## Search over biaxial strain in the (0001) plane for a target density in SiGe3Sn6 (R3m)

At which biaxial strain in the (0001) plane does the density of SiGe3Sn6 (R3m) come to 5.35 g/cm³, within 0.01 g/cm³? This is determined by calculations with GFN1-xTB in tblite 0.8.0. Only -0.8, 0, +0.8 and +1.6 % are available as settings for the runs.

Run 1 at 0 %: 5.40 g/cm³. The result so far is too high, and stretching a crystal usually lowers its density. On that basis the search continues with +0.8 %, which returns 5.35 g/cm³. This is within tolerance of the target, and the search ends.